The question is at which biaxial strain in the (001) plane the density of BaCu2Se2 (I4/mmm) comes to 6.393 g/cm³, within 0.005 g/cm³. It is settled by PBE calculations run in GPAW. Possible settings: -1.5, -1, -0.5 and 0 % only.

First run at 0 % gives 6.356 g/cm³.
Current result too low, and stretching a crystal usually lowers its density, so the search moves to -0.5 %. Result: 6.392 g/cm³.
Close enough to 6.393 g/cm³, and the search stops here.